The question is which of 8 crystals of space group Im-3m that contain bromine has a transverse speed of sound of 1.404 km/s, within 0.020 km/s. I calculated the transverse speed of sound one candidate at a time with PBEsol in VASP 6.6.1.

I collected the mean nearest-neighbour distance of the candidates from earlier calculations in this table:

| candidate | mean nearest-neighbour distance (Å) |
|---|---|
| Cs4BrCl3 | 3.568 |
| Cs4I3Br | 3.860 |
| Cs4IBr3 | 3.746 |
| K4BrCl3 | 3.286 |
| Cs3RbBr4 | 3.648 |
| Cs4Br3Cl | 3.644 |
| Rb4Br3Cl | 3.493 |
| K4Br3Cl | 3.371 |

I chose the next candidate using a trend from earlier results: for crystals of space group Im-3m that contain bromine, a larger mean nearest-neighbour distance mostly means a lower transverse speed of sound.

First I calculated Cs4BrCl3 and got 1.571 km/s. Since the value is too high, the next choice is Cs3RbBr4, whose mean nearest-neighbour distance is larger at 3.648 Å. The result is 1.464 km/s. With the value too high, the next candidate is Cs4IBr3, with a larger mean nearest-neighbour distance (3.746 Å). It yields 1.394 km/s. So this crystal is the answer, after three runs.